The band gap of AlGaInSb3 (Imm2) depends on the share of Sb replaced by As. We seek the setting that gives 0.212 eV, within 0.002 eV, using calculations with PBEsol in GPAW. Only the settings 0, 33.3, 66.7, 83.3 and 100 % may be used for runs. Intermediate values are not accessible.

A first calculation at 83.3 % gives a value of 0.288 eV. This is too high. With a single run the direction is not yet known, so a second run is made at 33.3 %. It gives 0.218 eV.

Since the last step moved toward the target without reaching it, we continue to 0 %, where the result is 0.208 eV. The settings 0 % and 33.3 % are neighbours, and their results bracket the target of 0.212 eV. Neither result, however, lies within the tolerance. The closer of the two is 0 %, with 0.208 eV. A straight line between the two results reaches the target at about 13 %.

The table that follows records each of the preceding runs, listed in the order in which they were carried out.

<table>
<tr><th>share replaced (%)</th><th>band gap (eV)</th></tr>
<tr><td>83.3</td><td>0.288</td></tr>
<tr><td>33.3</td><td>0.218</td></tr>
<tr><td>0</td><td>0.208</td></tr>
</table>